Screening crystals that contain gallium for a prescribed formation energy

We search 11 crystals that contain gallium for a formation energy of -0.86 eV/atom, allowing a tolerance of 0.10 eV/atom. Each candidate is treated individually with SevenNet 0.13.0 at the SevenNet-l3i5 level.

Earlier calculations provide the volume per atom for every candidate, as summarised in the following table.

```
candidate	structure	volume per atom (Å³)
AlGaIn2N4	I-4	13.424
La2TiGaO6	R-3	12.329
GaCu2Ag4Si	R-3m	15.870
Y2AlGaN4	P3m1	14.825
AlGa6As4P3	R3m	22.428
Ga4In2SbAs4P	Pm	26.060
Ga4AsP3	Amm2	21.427
Ba2TaGaO6	Fm-3m	13.560
Sc2GaInN4	Cmmm	11.493
AlGaO3	R3c	9.376
Ga5CuSe8	F-43m	22.382
```

The choice of the next candidate is informed by earlier results for crystals that contain gallium, in which the formation energy tends to be higher where the volume per atom is larger. We begin with AlGa6As4P3, for which the formation energy comes out as -0.39 eV/atom. This result is too high, so a crystal with a smaller volume per atom is chosen next: Ga4AsP3, with a volume per atom of 21.427 Å³. It gives -0.40 eV/atom. The value lies above the target. The next candidate, GaCu2Ag4Si, has a smaller volume per atom of 15.870 Å³ and gives 0.11 eV/atom. For GaCu2Ag4Si, the value departed from the target against expectation, so the volume per atom alone does not determine the outcome. The search proceeds nonetheless. With the result too high, Sc2GaInN4 is selected for its smaller volume per atom (11.493 Å³). Its calculated value is -0.88 eV/atom. Its result meets the target of -0.86 eV/atom, so this is the crystal that was looked for.